Which of the aluminium vacancies has the wanted defect formation energy

We're looking among 14 aluminium vacancies for one with a defect formation energy of 4.533 eV, give or take 0.300 eV. Each candidate is calculated with r2SCAN in VASP, one after the other.

The table below lists the outward shift of the neighbours for every candidate, taken from earlier calculations.

| candidate | crystal structure | defect | mean outward shift of neighbours (Å) |
|---|---|---|---|
| AlBN2 | R3m | Al vacancy, cell of 63 atoms | 0.029 |
| TaNb2Al12Mo | Pmmm | Al vacancy (site 6 of 6), cell of 31 atoms | -0.057 |
| Sc3Al2InN6 | C2 | Al vacancy (site 2 of 2), cell of 35 atoms | 0.169 |
| Al3NiRh2 | P-3m1 | Al vacancy (8-fold site), cell of 35 atoms | -0.002 |
| Al2AsP | P3m1 | Al vacancy (site 5 of 6), cell of 47 atoms | 0.082 |
| AlIr | R-3m | Al vacancy, cell of 31 atoms | -0.025 |
| Al2Se3 | Cc | Al vacancy (site 2 of 2), cell of 29 atoms | -0.214 |
| Al2SnPbO6 | R3 | Al vacancy (site 2 of 2), cell of 39 atoms | 0.213 |
| SrAlGeH | P3m1 | Al vacancy, cell of 35 atoms | 1.013 |
| ZrAl2 | P6_3/mmc | Al vacancy (site 2 of 2), cell of 35 atoms | -0.157 |
| Al5Ga3As8 | Cm | Al vacancy (site 2 of 4), cell of 31 atoms | -0.087 |
| AlGaInN3 | P3m1 | Al vacancy, cell of 23 atoms | 0.294 |
| Al2Ga6AsP7 | P3m1 | Al vacancy (next to 4 P), cell of 47 atoms | -0.106 |
| Al4Ir2Ru2Mo | P3m1 | Al vacancy (next to 1 Ir, 3 Mo and 6 Ru), cell of 35 atoms | -0.246 |

We can lean on what is known for aluminium vacancies. There, those with a larger outward shift of the neighbours have mostly shown a higher defect formation energy, and this guides the choice.

Let's begin with the Al vacancy in Al2Se3. Its defect formation energy is 1.851 eV. Too low. We go to a larger outward shift of the neighbours and take the Al vacancy in Al2AsP, whose outward shift of the neighbours is 0.082 Å. That gives 5.069 eV. A straight line through the last two results puts the target at an outward shift of the neighbours of about 0.033 Å. Of the crystals left, the Al vacancy in AlBN2 comes nearest with 0.029 Å, and it gives 7.607 eV. Against what the rule of thumb suggests, the Al vacancy in AlBN2 takes us further from the target, which shows the outward shift of the neighbours isn't the whole story. Since that's too high, we look for a smaller outward shift of the neighbours. For the Al vacancy in ZrAl2 the outward shift of the neighbours is -0.157 Å, and the result is 2.344 eV. The linear estimate says an outward shift of the neighbours of about -0.080 Å. The best match left is the Al vacancy in Al5Ga3As8, with -0.087 Å, and it comes out at 4.349 eV. That meets the target of 4.533 eV within the tolerance, so this crystal is the answer. The search took five runs.